The aim here is to find the share of S replaced by Se for which AlInS3 (R32) has a volume per atom of 22.011 Å³, to within 0.200 Å³. Calculations were carried out with UPET 0.3.1 at the PET-MAD-S 1.6 level. Runs are available at 0, 16.7, 50, 83.3 and 100 % and at no other settings.

The first run, at 100 %, gives 23.103 Å³.
Since the first run was made at an extreme setting and the value obtained was too high, the remaining settings all lie on one side. Of these, 50 % is the next, and it gives 21.378 Å³.
A straight line through the last two runs reaches the target at about 68 %. The nearest available setting is 83.3 %, which gives 22.491 Å³.
Neither 50 % nor 83.3 %, which are neighbours among the available settings, gives a result within the tolerance, although the target of 22.011 Å³ lies between the two. The closer is 83.3 %, at 22.491 Å³. A straight-line estimate between the two results places the target at approximately 69 %.